**Search over biaxial strain in the (100) plane for a target volume per atom in Mg2CdPb (Pmm2)**

The aim is to find the biaxial strain in the (100) plane at which the volume per atom of Mg2CdPb (Pmm2) reaches 24.126 Å³, within 0.005 Å³. This is determined by calculations with MACE-MPA-0 in MACE 0.3.16. The runs are restricted to the settings -3, -2, -1 and 0 %.

The first run, at 0 %, gave 24.348 Å³. As the result is too high and stretching a crystal usually gives it more volume, the search was moved accordingly. With -2 %, 24.143 Å³ was obtained. The last step went in the right direction but not far enough, so the next run was made further on, at -3 %. It gave 24.116 Å³. Between -3 % and -2 %, two adjacent settings, the target of 24.126 Å³ is crossed, but neither result is close enough to it. The nearest value is 24.116 Å³, for -3 %. By linear interpolation, the target would be reached at about -2.6 %.

The sequence of runs is reproduced in the table that follows.

| strain (%) | volume per atom (Å³) |
|---|---|
| 0 | 24.348 |
| -2 | 24.143 |
| -3 | 24.116 |